Find the pressure for which the density of Nb (bcc) is 9.25 g/cm³, to within 0.03 g/cm³. The density comes from PBEsol calculations in the unnamed code. The available settings are -2, -1, 0, 0.3, 0.7, 1.5, 3, 5 and 10 GPa. There are no runs at any other setting.

First run, at 0 GPa: 8.81 g/cm³.

We know that pressure raises the density. With the current value too low, that points to 0.3 GPa, and the run there gives 8.82 g/cm³.

A linear estimate from the last two runs gives about 13.20 GPa. The closest available setting is 10 GPa, and it gives 9.25 g/cm³.

Inside the tolerance. The search finishes after three runs.